Dependence of the change in volume per atom of Li3P (P6_3/mmc) on pressure

The question is at which pressure the change in volume per atom of Li3P (P6_3/mmc) comes to −14.48 % to within 0.60 %. It is answered by calculations with LDA in ABINIT. Calculations can be carried out at the following settings only: 3, 6, 9 and 12 GPa.

Run 1, at 6 GPa, gives −10.43 %. The result lies above the target. A single run cannot indicate the direction of change, so a second is made at 3 GPa, returning −5.87 %. On a linear estimate the target lies at about 8.7 GPa. Of the settings available, 9 GPa is nearest. It gives −14.11 %. That lies within the tolerance, and no further runs are needed.